### Strain along [001] under uniaxial stress needed for a chosen minimum direct gap in GaP (zinc blende)

This search uses PBEsol in Quantum ESPRESSO to find out at which strain along [001] under uniaxial stress the minimum direct gap of GaP (zinc blende) comes to 1.66 eV, within 0.02 eV. The available settings are limited to 0, +1.5, +3 and +4.5 %.

At 0 %, the first result is 1.81 eV. Run one used an extreme setting, and its value was too high. That leaves settings on one side only, and +3 % comes next, giving 1.62 eV. Since the target falls between the results at 0 % and +3 %, we try +1.5 %, which lies in between. The result is 1.72 eV. This one has no exact answer. +1.5 % and +3 % sit next to each other and their results enclose 1.66 eV, but both are outside the tolerance. +3 % gives the closest value, 1.62 eV. Drawing a straight line between the two results, the target would be reached at around +2.4 %.